Looking for the thickness of a film with (10-10) faces that gives CdTe (wurtzite) the wanted ionisation energy

Looking for the thickness of a film with (10-10) faces that puts the ionisation energy of CdTe (wurtzite) at 5.661 eV to within 0.004 eV, using HSE06@PBE calculations in GPAW. Structures come from an earlier relaxation with PBEsol. The available settings are limited to 4, 7.9, 11.9 and 15.9 Å, and the answer must be sought among these.

We started at 7.9 Å and got 5.685 eV. That is too high, and one run doesn't show which way to go, so we tried 4 Å next. It gives 5.730 eV.

Wrong way. A run at 15.9 Å, on the opposite side, gives 5.649 eV. With the target between 7.9 Å and 15.9 Å, the next run is at 11.9 Å. It gives 5.661 eV. Close enough to 5.661 eV, so we're done.